The task is to find the strain along [1-100] under uniaxial stress at which HfMoN2 (P-3m1) has a density of 11.38 g/cm³, give or take 0.01 g/cm³. We use r2SCAN in VASP 6.6.1 and try one setting after another. Only 0, +0.75, +1.5 and +2.25 % are available as settings for the runs, and any answer must be chosen from among them.

The first run is made at +0.75 % and gives a value of 11.47 g/cm³.

Because the current value is too high, we need to push it the other way. Here a basic physical fact helps: stretching a crystal usually lowers its density. Following it, we choose +2.25 % and obtain 11.38 g/cm³. That result is close enough to the target, 11.38 g/cm³, and the search ends after two runs.